## Finding the thickness of a hydrogen-capped film with (110) faces that gives SiC (zinc blende) a chosen minimum direct gap

We ask at which thickness of a hydrogen-capped film with (110) faces the minimum direct gap of SiC (zinc blende) reaches 2.123 eV, within 0.050 eV, and answer with PBEsol calculations in GPAW. Before these calculations, we relax the crystal structures with PBE. Runs are available at 4.6, 6.2, 7.7 and 9.3 Å and at no other setting, so the answer must be one of these.

We begin at 9.3 Å, which gives 1.978 eV. Our first choice is the setting at one end of the range, and the result is too low. Only one side is left to search. We continue with 7.7 Å, which gives 2.156 eV. After two runs, 7.7 Å gives 2.156 eV, which meets the target.